Search over strain along [010] under uniaxial stress for a chosen uniaxial stress of AlGa2InP2N2 (P2)

This search looks for the strain along [010] under uniaxial stress that brings the uniaxial stress of AlGa2InP2N2 (P2) to 0.975 GPa, to within 0.200 GPa, using PBEsol calculations in VASP 6.6.1. Only the settings -2, -1, +1 and +2 % are supported for runs.

At -1 %, the first run yields -0.849 GPa. +1 % is chosen next because the value is too low and more stretching needs more tensile stress. The calculation returns 0.864 GPa. With this result inside the tolerance, the workflow finishes after two runs.